## Search over biaxial strain in the (001) plane for the density of Hg8Te7Se (Pmm2)

This section finds, by PET-OMAD-S calculations in UPET, the biaxial strain in the (001) plane at which the density of Hg8Te7Se (Pmm2) comes within 0.009 g/cm³ of 7.856 g/cm³. Calculations are available only at -2.4, -1.2, 0, +1.2 and +2.4 %.

The first run, at 0 %, gives 7.891 g/cm³. It is known that stretching a crystal usually lowers its density. As the value so far is too high, the search continued with +1.2 %. The result was 7.855 g/cm³. This meets the target within the tolerance. No further runs were made. An interpolated estimate of the setting for exactly 7.856 g/cm³ is +1.17 %.